The task: find the share of Ga replaced by In that gives GaSn (I-4m2) a maximum zone-centre vibration frequency of 153.18 cm⁻¹, within 1.00 cm⁻¹. We calculate with PBE in the unnamed code. The runs exist for 0, 33.3, 66.7 and 100 %, and for no other settings.

We begin with 33.3 %. This gives 151.01 cm⁻¹. We fall short of the target. A second run at 0 % shows the direction. It gives 153.84 cm⁻¹. We are within the tolerance now, and the search stops after two runs. An interpolation gives about 7.8 % for exactly 153.18 cm⁻¹.